Aim of these runs: find the strain along [100] under uniaxial stress at which the volume per atom of AlGaIn2N4 (Cm) comes to 13.08 Å³ within 0.01 Å³. Method: PET-OMAD-S, program: UPET. My calculations are restricted to 0, +0.75, +1.5 and +2.25 %, so the answer has to come from those runs.

I start at +0.75 %, which gives 13.13 Å³. The value so far is too high. Since stretching a crystal usually gives it more volume, I moved to 0 %, which gives 13.09 Å³. This is close enough to 13.08 Å³, and the search ends.